### Biaxial strain in the (0001) plane as a route to a target volume per atom in Al4Te2SeS (P3m1)

The aim is to find the biaxial strain in the (0001) plane at which Al4Te2SeS (P3m1) has a volume per atom of 26.21 Å³, within 0.10 Å³. Each run is a PBE+D3 calculation in Quantum ESPRESSO 7.5. A run can be set up at -3, -1.5, 0, +1.5 and +3 %, but not at any other setting.

A first run at 0 % gives 27.39 Å³.

So far the result is too high. It is known that stretching a crystal usually gives it more volume. This points to -3 % as the next setting, which gives 26.20 Å³. That meets the target within the tolerance, so the search finishes with two runs.